Task: find the biaxial strain in the (100) plane that brings the volume per atom of ScAlSi2O7 (C2) to 10.910 Å³. The result may deviate by 0.020 Å³. We compute with rigid-ion Morse in LAMMPS 22 Jul 2025. The search is limited to the settings -1.5, -0.75, 0, +0.75 and +1.5 %.

A run at 0 % comes first. It returns 10.719 Å³. The value so far is too low. We know that stretching a crystal usually gives it more volume. The next setting is therefore +0.75 %. It gives 10.808 Å³.

A linear estimate puts the target at about +1.61 %. The closest setting we can use is +1.5 %. This yields 10.899 Å³. This is within the tolerance. The search ends.